We look for the biaxial strain in the (0001) plane at which WN (WC type) has a density of 16.79 g/cm³, within 0.02 g/cm³. All runs use AM05 in Quantum ESPRESSO. The available settings are limited to -2.25, -1.5, -0.75 and 0 %.

The first result, at 0 %, is 16.34 g/cm³. It is known that stretching a crystal usually lowers its density. With the value too low, the next setting is -1.5 %, and it gives 16.64 g/cm³.

A straight line through the last two results meets the target at about -2.25 %, so we run at the nearest available setting, -2.25 %, and get 16.80 g/cm³. The target, 16.79 g/cm³, is met within tolerance. Search complete.